At which pressure does the mean nearest-neighbour distance of Cd3Ni4Ge3 (P2/m) reach 2.41 Å, within 0.01 Å? We answer this with PBEsol calculations in SIESTA 5.4.2. You can only run the calculation at the following settings: 0, 5, 10, 15 and 20 GPa.

We start at 0 GPa and get 2.43 Å. We move to 5 GPa, since the value so far is too high and pressure usually brings the atoms closer together. This run gives 2.41 Å. The result is within the tolerance, and the search is finished after two runs.